It was to be determined at which biaxial strain in its plane the mean nearest-neighbour distance of WMoS4 (single layer) comes to 2.3902 Å within 0.0009 Å. Calculations were performed with GPAW at the PBEsol level. No runs can be carried out except at -1.5, -0.75, 0, +0.75 and +1.5 %.

The search was started at 0 %. The result was 2.3941 Å. So far the result is too high. It is known that stretching a crystal usually moves its atoms apart. Accordingly, -1.5 % is chosen as the next setting, and 2.3855 Å is obtained. Drawing a straight line through the last two points yields about -0.68 % for the target. The next run was therefore performed at -0.75 %, giving 2.3898 Å. This lies within the tolerance, and the search is ended.

In the table below, each run described above is given in the order of execution.

| strain (%) | mean nearest-neighbour distance (Å) |
|---|---|
| 0 | 2.3941 |
| -1.5 | 2.3855 |
| -0.75 | 2.3898 |